## Search among films that contain silver for a given ionisation energy

The question here is which of 15 films that contain silver has an ionisation energy of 3.748 eV, within 0.100 eV. I calculated the ionisation energy for one candidate at a time with PBEsol in the unnamed code. I list below the mean nearest-neighbour distance of the candidates, as known from earlier calculations.

```json
[
  {"candidate": "Ag2Te(010)", "crystal structure": "P2_1/c", "film": "6.6 Å", "mean nearest-neighbour distance (Å)": 2.7127},
  {"candidate": "KAgTe(100)", "crystal structure": "P4/nmm", "film": "7.1 Å", "mean nearest-neighbour distance (Å)": 2.9546},
  {"candidate": "Al2CuAgTe4(100)", "crystal structure": "I-42m", "film": "12.1 Å", "mean nearest-neighbour distance (Å)": 2.5565},
  {"candidate": "ZrInAgTe3(010)", "crystal structure": "P2_1/m", "film": "8.2 Å", "mean nearest-neighbour distance (Å)": 2.7994},
  {"candidate": "AgCl(110)", "crystal structure": "rock salt", "film": "15.4 Å", "mean nearest-neighbour distance (Å)": 2.6607},
  {"candidate": "BaAgP(11-20)", "crystal structure": "P6_3/mmc", "film": "6.6 Å", "mean nearest-neighbour distance (Å)": 2.6975},
  {"candidate": "AgSbSe(010)", "crystal structure": "Pnma", "film": "4.3 Å", "mean nearest-neighbour distance (Å)": 2.5282},
  {"candidate": "Ag2O(111)", "crystal structure": "Pn-3m", "film": "8.1 Å", "mean nearest-neighbour distance (Å)": 2.0448},
  {"candidate": "TaAgS3(110)", "crystal structure": "Cmcm", "film": "6.5 Å", "mean nearest-neighbour distance (Å)": 2.4099},
  {"candidate": "TlAgSe(010)", "crystal structure": "Pnma", "film": "6.9 Å", "mean nearest-neighbour distance (Å)": 2.7152},
  {"candidate": "Mg2AlAgS4(100)", "crystal structure": "I-42m", "film": "11.3 Å", "mean nearest-neighbour distance (Å)": 2.2990},
  {"candidate": "ThHfAg2P2O2(100)", "crystal structure": "–", "film": "8 Å, Hf at the surface", "mean nearest-neighbour distance (Å)": 2.3199},
  {"candidate": "Ag2SeO4(001)", "crystal structure": "Fddd", "film": "12.5 Å", "mean nearest-neighbour distance (Å)": 1.8493},
  {"candidate": "InAg2BS4(100)", "crystal structure": "I-4", "film": "13.9 Å", "mean nearest-neighbour distance (Å)": 2.1205},
  {"candidate": "CsAg3S2(100)", "crystal structure": "C2/m", "film": "7.3 Å", "mean nearest-neighbour distance (Å)": 2.5832}
]
```

For films that contain silver, earlier results indicate that the ionisation energy is mostly lower where the mean nearest-neighbour distance is larger. I chose the candidates accordingly.

I began with AgCl(110), which gave 5.528 eV.

With the result too high, a larger mean nearest-neighbour distance was called for, and KAgTe(100) (2.9546 Å) came next, giving 3.694 eV.

Its value matches the target of 3.748 eV within the tolerance, so this is the crystal I was looking for.